**Finding the strain along [001] under uniaxial stress at which YIr2Si2 (P4/nmm) has a given density**

Exercise: at which strain along [001] under uniaxial stress does the density of YIr2Si2 (P4/nmm) reach 10.70 g/cm³, within 0.01 g/cm³? We answer this with calculations using PBEsol in VASP. A calculation is possible at -2.4, -1.2, 0, +1.2 and +2.4 %, but at no other setting.

The first setting is 0 %. The value there is 10.73 g/cm³.
The value so far is too high. We know that stretching a crystal usually lowers its density. So the next setting is +1.2 %, on the side this points to. It gives 10.70 g/cm³.
The target of 10.70 g/cm³ is reached within the tolerance. The search ends after two runs.